The aim was to find, among 9 single layers, a crystal whose band gap equals 0.700 eV to within 0.070 eV. Each candidate was calculated in turn using TPSS in VASP.

The table below gives the mean nearest-neighbour distance of every candidate as known from previous calculations.

```
candidate,mean nearest-neighbour distance (Å)
SnPbO2,2.2710
BiSb3Te4Se2,2.9889
WMoSeS3,2.4335
MnBi2Te4,2.9954
GaInSe2,2.5817
BiSb3Te4S2,2.9395
AlBN2,1.5386
NiBr2,2.5475
BaSnO2,2.3623
```

Earlier data for single layers suggest that the mean nearest-neighbour distance and the band gap vary in opposite directions: where the mean nearest-neighbour distance is larger, the band gap is mostly smaller. The choice of candidates followed this pattern.

The initial candidate was WMoSeS3, whose band gap came out at 1.745 eV. The result lies above the target. The next candidate, BiSb3Te4Se2, has a larger mean nearest-neighbour distance (2.9889 Å) and gave 0.730 eV. As the value lies within the tolerance, this is the crystal sought, found after two runs.